## Among films that contain oxygen, one with the right ionisation energy

To find which of 13 films that contain oxygen reaches an ionisation energy of 2.985 eV, to within 0.200 eV, the candidates go through HSE06 calculations in VASP 6.6.1 one at a time. Earlier calculations give the band gap of each candidate, as listed below.

```
candidate,crystal structure,film,band gap (eV)
TiZnO3(10-11),R-3,16.7 Å,4.63
Mg4VO5(001),I4/m,8.5 Å,1.57
TaGaO4(001),P2/c,12.4 Å,4.61
Sr2ZnCu2S2O2(100),I4/mmm,7.9 Å,1.88
SrO2(100),Cmcm,12.9 Å,3.94
CuWO4(001),P2/c,10.0 Å,2.98
MgTiO3(11-20),R3c,10.1 Å,4.55
CdSnO3(11-20),R3c,11.1 Å,2.22
TeO2(100),P2_12_12_1,10.7 Å,3.93
SrTa2O6(11-20),P-31m,10.6 Å,5.83
Sr2ScBiO6(11-20),R-3,11.6 Å,2.88
NbAlO4(010),P2_12_12,7.4 Å,3.92
MgNiO3(0001),R-3,4.5 Å,3.26
```

A pattern from earlier results for films that contain oxygen helps here: those whose band gap is larger mostly have an ionisation energy that is higher.

1. The search starts with Sr2ScBiO6(11-20), whose ionisation energy turns out to be 6.902 eV.
2. The value is above the target, so the next choice is Mg4VO5(001), with a smaller band gap of 1.57 eV, and it gives 2.847 eV.

That is close enough to the target to end the search, after two runs, with this crystal.